We searched 14 crystals of space group P6_3mc for one with a mean nearest-neighbour distance of 1.7701 Å, to within 0.0400 Å. Candidates were calculated one after the other with PET-OMat-S in UPET 0.3.1.

The mean atomic mass of every candidate is known in advance and is listed below.

| candidate | mean atomic mass (u) |
|---|---|
| Ge3C | 57.5 |
| NbBC2 | 31.9 |
| ZnCdSe2 | 83.9 |
| SnC | 65.4 |
| CaAuSb | 119.6 |
| VSiC2 | 25.8 |
| CdZnS2 | 60.5 |
| MoSi2C3 | 31.4 |
| AgPbN | 109.7 |
| Na6ZnSe4 | 47.2 |
| MgHgSe2 | 95.7 |
| LaAuGe | 136.2 |
| ZrNiGe | 74.2 |
| NbCrAlC | 46.0 |

Earlier results for crystals of space group P6_3mc show that those with a higher mean atomic mass mostly have a larger mean nearest-neighbour distance. We use this to guide the choice of candidates.

1. For the first candidate, LaAuGe, the calculation yields a mean nearest-neighbour distance of 2.8192 Å.
2. The value lies above the target. A crystal with a lower mean atomic mass is therefore next: NbBC2, whose mean atomic mass is 31.9 u. It gives 1.7865 Å.

That matches the target of 1.7701 Å, so this is the crystal sought, found after two runs.